## Tuning the lattice parameter a of Ni3S4 (Fd-3m) through the pressure

For Ni3S4 (Fd-3m), the goal is a lattice parameter a of 9.287 Å, with a tolerance of 0.010 Å. The setting to vary is the pressure, and each run is a MACE-MPA-0 calculation in MACE. The available runs cover 0, 4, 8 and 12 GPa and nothing in between.

A first run at 4 GPa returns 9.372 Å. So far the result is too high, and pressure usually shortens the lattice parameters. That points the search toward 12 GPa, where the value becomes 9.220 Å. A linear estimate based on the last two runs lands at about 8.5 GPa, so the next run uses 8 GPa, the nearest available setting. It gives 9.289 Å. The value meets the target of 9.287 Å within the tolerance. The search is complete after three runs.

For reference, the runs appear below in the sequence in which they were made.

```
pressure (GPa)	a (Å)
4	9.372
12	9.220
8	9.289
```